To find the pressure for which the density of AgSn2 (P6/mmm) equals 7.940 g/cm³ within 0.040 g/cm³, we run a series of PBE calculations in ABINIT. The calculations are limited to a fixed set of settings, namely 0, 2, 4 and 6 GPa.

At 6 GPa, the starting point, the result is 8.400 g/cm³. It is well established that pressure raises the density. With the current value too high, the sensible next choice is 4 GPa, and it yields 8.182 g/cm³.

A linear estimate through the two most recent results points to about 1.8 GPa. At 2 GPa, the nearest setting available, we get 7.942 g/cm³. This is close enough to the target of 7.940 g/cm³, within the tolerance, and the search ends after three runs.